# Finding the strain along [1-100] under uniaxial stress at which Sn4Se3S5 (R3m) reaches a target minimum direct gap

The task is to tune the strain along [1-100] under uniaxial stress for Sn4Se3S5 (R3m) until its minimum direct gap is 1.300 eV, give or take 0.008 eV. Each run is an HSE06@PBE calculation in GPAW. Before these calculations, the structures had been relaxed with r2SCAN. The available settings are -2.25, -1.5, -0.75 and 0 %. No other values can be run.

Starting at −2.25 % gives 1.237 eV. As the first run was made at an end of the range and fell short, there is just one direction left to explore. Trying −0.75 % gives 1.355 eV.

The last two runs define a straight line. It meets the target at roughly −1.45 %. At −1.5 %, the nearest setting, we get 1.298 eV. This is within the tolerance. The search ends after three runs.

Below are all the runs from above. They appear in the order in which they were made.

```
strain (%)  minimum direct gap (eV)
−2.25                         1.237
−0.75                         1.355
−1.5                          1.298
```